### Crystals that contain aluminium: locating a crystal with a chosen formation energy

Target: a formation energy of -1.24 eV/atom, within 0.09 eV/atom. Candidates: 14 crystals that contain aluminium. Method: SevenNet-0 in SevenNet, one candidate per run.

Earlier calculations give the volume per atom of each candidate:

| candidate | structure | volume per atom (Å³) |
|---|---|---|
| Al5SbAs2P2 | R3m | 23.4 |
| LiAl3 | Cu3Au type | 16.3 |
| TaAlSi2O8 | I-4m2 | 10.0 |
| Sc2AlInSi4O14 | C2 | 11.4 |
| ZrTaAlC3 | C2/m | 11.5 |
| Sc6Al3Ga2BN12 | P31m | 12.2 |
| Al3GaO6 | R3 | 9.1 |
| YSc3AlN5 | Cm | 11.7 |
| Sc3Al2InN6 | Cm | 10.8 |
| YScAlN3 | Imm2 | 11.8 |
| Al4GaInN6 | P3m1 | 11.7 |
| AlIn3O6 | R3 | 12.0 |
| TiNbAlC | P-6m2 | 14.4 |
| Sc2AlRuO6 | R3 | 10.8 |

Earlier results for crystals that contain aluminium show that a larger volume per atom mostly goes with a higher formation energy. This guides the choice. A first calculation, for TaAlSi2O8, gives -2.73 eV/atom. Below the target, the search moves to a larger volume per atom and takes LiAl3 (16.3 Å³). This gives -0.11 eV/atom. The last two results suggest, by a linear estimate, a volume per atom of about 13.6 Å³. TiNbAlC is closest among those left, at 14.4 Å³. It yields -0.67 eV/atom. A linear estimate from the last two results points to a volume per atom near 12.5 Å³. The closest remaining candidate is Sc6Al3Ga2BN12 (12.2 Å³). Its result is -1.24 eV/atom. The result is close enough to -1.24 eV/atom, so this is the crystal looked for.